Question: at which strain along [100] under uniaxial stress does the mean nearest-neighbour distance of Rb2CaHfSe4 (C2/m) reach 2.921 Å, within 0.001 Å? Calculations with PBE in GPAW 26.7.0 answer it. Only the settings 0, +1.2, +2.4 and +3.6 % are available for runs.

A first run at +2.4 % yields 2.924 Å. The result so far is too high. As stretching a crystal usually moves its atoms apart, the search moves to +1.2 %, which yields 2.921 Å. This lies within the tolerance of the target, so no further run is needed. Total: two runs.